This search covers 9 films that contain tantalum. The target electron affinity is 3.229 eV, within 0.080 eV. Candidates are calculated one after the other with PBEsol in CP2K. Table: band gap for each candidate, from earlier calculations.

| candidate | crystal structure | film | band gap (eV) |
|---|---|---|---|
| TaSeN(001) | P2_1/c | 11.2 Å | 0.181 |
| ScTaO4(001) | P2/c | 5.1 Å | 2.929 |
| TaCuS3(001) | Pnma | 11.7 Å | 0.317 |
| Ta2O5(110) | Cmmm | 3.7 Å | 2.852 |
| LiTaO3(11-20) | R3c | 10.3 Å | 3.533 |
| LaTaO4(010) | Cmc2_1 | 14.7 Å | 3.411 |
| Li2TaSbO6(11-20) | R-3 | 10.3 Å | 2.307 |
| TaAlO4(001) | C2/m | 18.4 Å | 3.844 |
| SrTa2O6(11-20) | P-31m | 10.6 Å | 4.317 |

Earlier results for films that contain tantalum show a trend. Those with a larger band gap mostly have a smaller electron affinity. This guides the choice of candidates.

The first candidate, ScTaO4(001), gives 4.049 eV. Above the target. Next candidate: TaAlO4(001), with a larger band gap of 3.844 eV. Result: 3.206 eV. This crystal is the one sought. The search ends.